Search over 10 crystals of four elements for a volume per atom of 10.934 Å³, within 0.700 Å³. One PBEsol calculation per candidate, run in VASP. Known mean atomic mass of each candidate:

```
candidate,structure,mean atomic mass (u)
MgCd2Sn2S5,Imm2,64.7
Al2Ga2BiAs3,Fmm2,78.4
Ti2Al12WMo,P4/mmm,43.7
Ti2TaRuO8,Immm,42.1
Al2In4As3P3,Cm,69.2
KSn2PCl6,P4/mmm,52.0
Cs2TeBrCl5,I4mm,72.3
MgHgPb2As4,I-4,117.4
Al5InAs5P,Cm,54.6
CaTi2PbO6,P4/mmm,43.9
```

Earlier results for crystals of four elements show that those with a higher mean atomic mass mostly have a larger volume per atom. This guides the choice of the next candidate.

Starting with Ti2Al12WMo: 15.098 Å³. Too high. Ti2TaRuO8, whose mean atomic mass is 42.1 u, is lower in mean atomic mass and gives 10.727 Å³. This crystal matches the target within the tolerance, which ends the search after two runs.